# Selecting from crystals that contain chromium by maximum atomic spin moment

Calculations with PW91 in SIESTA were made, one candidate at a time, to find which of 12 crystals that contain chromium reached a maximum atomic spin moment of 2.12 μB, within 0.05 μB. The table below lists the mean nearest-neighbour distance of the candidates, as obtained in earlier calculations.

| candidate | structure | mean nearest-neighbour distance (Å) |
|---|---|---|
| CrCuS2 | R3m | 2.3103 |
| LiCr4AsO8 | I-4m2 | 2.0020 |
| CrTlS2 | R3m | 2.5952 |
| TiCrCN | Cm | 2.0878 |
| CrFeNiCu | P4mm | 2.4718 |
| LiCr4SbO8 | I-4m2 | 2.0239 |
| CrSi2 | fluorite | 2.4819 |
| Cr2TeSe | P-3m1 | 2.7770 |
| TaCrN2 | P-6 | 2.0450 |
| ZnCrFeNi | P4mm | 2.5194 |
| CrInAsO6 | P312 | 1.9640 |
| CrAuS2 | R3m | 2.3830 |

Among crystals that contain chromium, earlier results had shown that a larger mean nearest-neighbour distance was mostly accompanied by a larger maximum atomic spin moment. I used this to choose the next candidate.

1. For the first candidate, CrSi2, the calculation gave a maximum atomic spin moment of 2.61 μB.
2. The result was too high. A candidate with a smaller mean nearest-neighbour distance was therefore chosen, CrCuS2 at 2.3103 Å, and it gave 2.90 μB.
3. Against the rule of thumb, the result for CrCuS2 lay further from the target than before. The mean nearest-neighbour distance therefore did not account for everything, and the search proceeded. To bring the value down, the search moved to a smaller mean nearest-neighbour distance: CrInAsO6, with 1.9640 Å, gave 2.15 μB.

With this result the crystal being looked for had been found, after three runs.